Looking through crystals that contain tantalum for the right basal-plane phonon-limited resistivity at 300 K

The search ran over 10 crystals that contain tantalum, looking for a basal-plane phonon-limited resistivity at 300 K of 11.09 μΩ cm within 1.00 μΩ cm. Candidates were calculated one after another with r2SCAN in the unnamed code. Here is the Fermi velocity for each candidate, as known from earlier calculations.

```
candidate  structure  mean Fermi velocity (×10⁵ m/s)
TiTaAlW         P4mm                            2.99
Ta2RuW        P4/mmm                            4.26
Ta2Mo         I4/mmm                            4.96
TaMo2         I4/mmm                            8.15
TaMoC2         P-6m2                            3.77
Ta2V          I4/mmm                            4.11
TaMoN            R3m                            3.69
TiTaCN          P3m1                            4.24
TiTaW2        P4/mmm                            4.92
Ta2AlC           R3m                            6.11
```

We relied on a trend from earlier results for crystals that contain tantalum: a higher Fermi velocity mostly came with a lower basal-plane phonon-limited resistivity at 300 K.

1. The search began with TiTaCN, at 34.92 μΩ cm.
2. Since the result was above the target, we moved to a higher Fermi velocity and took Ta2AlC (6.11 ×10⁵ m/s), which gave 9.87 μΩ cm.
3. To bring the value up, the next pick had a lower Fermi velocity. It was TiTaW2, whose Fermi velocity was 4.92 ×10⁵ m/s, and the result was 14.25 μΩ cm.
4. The value was too high. Next came Ta2Mo, a crystal with a higher Fermi velocity (4.96 ×10⁵ m/s), and it gave 11.06 μΩ cm.

This was the crystal we wanted, so we stopped there.